**Screening of crystals that contain oxygen for a target band gap**

It is to be found which of 13 crystals that contain oxygen reaches a band gap of 3.31 eV to within 0.10 eV. For this, PBE calculations in CP2K are run on one candidate at a time. Relaxation of the crystal structures was carried out earlier with PBEsol.

The following table gives the mean atomic mass, already known, for each candidate.

```
candidate,structure,mean atomic mass (u)
WGeO5,Amm2,48
SrMnO3,C222_1,38
LaYGe2O7,C2,44
LaMgAlO4,I4mm,36
TiHgO3,R-3c,59
Li2TiSiO5,P4/nmm,19
ZrTiGe2O8,Immm,34
MgZn3O4,P4/mmm,36
MnGa2PbO6,P-6m2,50
AuAsO2,R-3m,76
SrCd2CO,P3m1,68
Hf3NbO8,Cmmm,63
ZnGeO3,R3c,37
```

The selection is guided by a trend seen in earlier results for crystals that contain oxygen: where the mean atomic mass is higher, the band gap is mostly smaller.

A first calculation was made for MgZn3O4, giving 1.29 eV. Since the result was too low, Li2TiSiO5 was chosen next for its lower mean atomic mass of 19 u. A value of 3.38 eV was obtained. This is the crystal that was looked for, and no further candidates are examined. In total, two runs were required.